# Screening crystals of space group Amm2 for a target effective hole mass

One candidate at a time, the effective hole mass of 9 crystals of space group Amm2 is calculated with HSE06 in VASP until one lies within 0.03 mₑ of 0.36 mₑ. Earlier calculations give the band gap of each candidate, as listed below.

```
candidate      band gap (eV)
ZnCd3TeSe2S            0.913
Zn4AlGaAg2Se8          1.972
Al3GaP4                2.288
B8SbAsP6               1.722
Li8GeSnO8              5.118
ZnCd3Te3S              0.874
Mg3ZnTeSe2S            1.842
Al3BP4                 1.658
Al3InO4                3.099
```

In earlier results for crystals of space group Amm2, the effective hole mass is mostly larger where the band gap is larger. This is used to choose the next candidate.

First in line is Mg3ZnTeSe2S, whose effective hole mass is 0.47 mₑ. With the result too high, Al3BP4 is chosen for its smaller band gap of 1.658 eV. It yields 0.34 mₑ. Thus the crystal being looked for is found after two runs.